We look for the strain along a shortest lattice vector under uniaxial stress that gives Ba3SnO4 (single layer) a band gap of 1.12 eV, within 0.01 eV. Each run is an HSE06@PBE calculation in GPAW. The structures used here come from an earlier relaxation with PBEsol, which is another method. Only the settings -1, 0, +1 and +2 % can be used for the runs.

We start at 0 %. The result is 1.19 eV. This is too high. One run does not show which way to go. So we make a second run at +2 %. It gives 1.32 eV. From the last two runs, a straight line points to about -1.1 %. We use -1 %, the nearest available setting. The result is 1.12 eV. This lies within the tolerance. The search took three runs.